Screening of zinc-doped crystals by maximum gap near the Fermi level

Which of 11 zinc-doped crystals has a maximum gap near the Fermi level of 3.69 eV, within 0.10 eV? The maximum gap near the Fermi level is calculated for one candidate at a time, with PBEsol in the unnamed plane-wave code.

Known changes in volume per atom from earlier calculations, listed by candidate:

| candidate | crystal structure | defect | change in volume (%) |
|---|---|---|---|
| AlGaIn2As2P2 | Cm | Zn-doped, cell of 32 atoms | -1.807 |
| MgF2 | P4_2/mnm | Zn-doped, cell of 24 atoms | 0.738 |
| BaYCuS3 | Cmcm | Zn-doped, cell of 36 atoms | 0.492 |
| LiCl | rock salt | Zn-doped, cell of 54 atoms | 1.659 |
| SrTe | rock salt | Zn-doped, cell of 32 atoms | -0.181 |
| Ga2TeSe2 | I4_1md | Zn-doped, cell of 40 atoms | -0.587 |
| MgH2SeO5 | C2/c | Zn-doped, cell of 36 atoms | -0.160 |
| CdCuAgSiSe4 | I-4 | Zn-doped, cell of 32 atoms | -1.274 |
| GaCuTe2 | I-42d | Zn-doped, cell of 40 atoms | 1.595 |
| AlBN2 | Pmc2_1 | Zn-doped, cell of 64 atoms | 2.018 |
| GaAlN2 | Cm | Zn-doped, cell of 36 atoms | 0.218 |

The search relies on earlier results for zinc-doped crystals. In these, the maximum gap near the Fermi level is mostly larger where the change in volume per atom is larger.

Starting candidate: Zn-doped MgH2SeO5, with 3.49 eV.

That is too low. Next comes a crystal with a larger change in volume per atom: Zn-doped GaAlN2, at 0.218 %. It gives 2.74 eV.

The result for Zn-doped GaAlN2 moved away from the target, against the rule of thumb. The change in volume per atom is not all that counts. The search goes on. Since the result lies below the target, we turn to a crystal with a larger change in volume per atom, namely Zn-doped BaYCuS3 at 0.492 %. It gives 1.06 eV.

Unexpected: Zn-doped BaYCuS3 ends up further from the target. The change in volume per atom is not the whole story. The search continues. Since the result is too low, I moved to Zn-doped AlBN2, whose change in volume per atom is larger at 2.018 %. The result is 3.92 eV.

A straight line through the last two results puts the target at a change in volume per atom of about 1.895 %. Zn-doped LiCl comes nearest among those left, at 1.659 %. It gives 3.66 eV.

This is the crystal the search was for. The search ends.